**Matching a set formation energy within crystals that contain aluminium**

The task is to find, among 12 crystals that contain aluminium, the one with a formation energy of -2.456 eV/atom within 0.090 eV/atom. Calculations with r2SCAN in VASP 6.6.1 treat the candidates one by one. The table below lists the mean nearest-neighbour distance for each candidate, taken from earlier calculations.

| candidate | structure | mean nearest-neighbour distance (Å) |
|---|---|---|
| AlGa2In5Sb5P3 | Pm | 2.5745 |
| ScAl2GaO6 | P-3m1 | 1.9008 |
| AlGa2InO6 | Cm | 1.8548 |
| Al4NiRu | R-3m | 2.4642 |
| TiVAl2 | P4/mmm | 2.7257 |
| ScAl3B4N8 | Pm | 1.6445 |
| AlIn4Sb5 | R3m | 2.7849 |
| AlGa2Sb3 | Cc | 2.6590 |
| Al5InSbAs3P2 | P1 | 2.4427 |
| Zn3AlAs2P | P-6m2 | 2.4475 |
| ScZn4AlO7 | P6_3/mmc | 1.9504 |
| LaAl6 | Pm-3m | 2.6755 |

For crystals that contain aluminium, earlier results link a larger mean nearest-neighbour distance to a higher formation energy in most cases. The choice of the next candidate follows this trend.

A calculation for TiVAl2, the first candidate, gives a formation energy of -0.366 eV/atom. The value is too high, so ScZn4AlO7, with a smaller mean nearest-neighbour distance of 1.9504 Å, comes next and gives -2.405 eV/atom. The search ends with ScZn4AlO7, which gives -2.405 eV/atom and so meets the target of -2.456 eV/atom. It took two runs.